# Identifying a crystal with a prescribed band gap among crystals that contain selenium

To find a crystal among 15 crystals that contain selenium whose band gap equals 1.891 eV within 0.200 eV, we calculated the band gap candidate by candidate using revTPSS in VASP.

Values of the formation energy for all candidates are available from earlier calculations and are listed below.

| candidate | structure | formation energy (eV/atom) |
|---|---|---|
| K2CdSe2O6 | R-3m | -1.2628 |
| Pb4Se3S | P4/mmm | -0.5681 |
| MgZnSe2 | P3m1 | -0.9584 |
| Na2CdSe2O6 | R-3m | -1.1733 |
| WSe3 | P4/ncc | -0.0226 |
| Sn2SeS | P4/mmm | -0.4656 |
| CuSe | zinc blende | 0.0088 |
| Tl2CdSe2O6 | R-3m | -0.8774 |
| NaLiSb2Se4 | Pmm2 | -0.6658 |
| CdSe | rock salt | -0.4928 |
| TiSe2 | I4_1/amd | -0.9858 |
| Ge2SeS | P4/mmm | -0.2292 |
| CdPbTeSe | R3m | -0.4163 |
| Cd2SeS | P4/mmm | -0.4969 |
| CdSe | zinc blende | -0.5466 |

The choice of candidates was guided by earlier results for crystals that contain selenium, in which a higher formation energy mostly goes together with a smaller band gap.

1. For the first candidate, WSe3, we obtain a band gap of 0.571 eV.
2. The value falls short of the target, and we therefore selected Sn2SeS, whose formation energy of -0.4656 eV/atom is lower. Its calculation gives 0.000 eV.
3. Contrary to the rule of thumb, the result for Sn2SeS moved away from the target, indicating that the formation energy is not the sole factor, and the search continued with the remaining candidates. As the value lies below the target, the search continued with MgZnSe2, which has a lower formation energy of -0.9584 eV/atom and gives 1.869 eV.

The crystal thus meets the target of 1.891 eV within the tolerance and is the one the search was aimed at.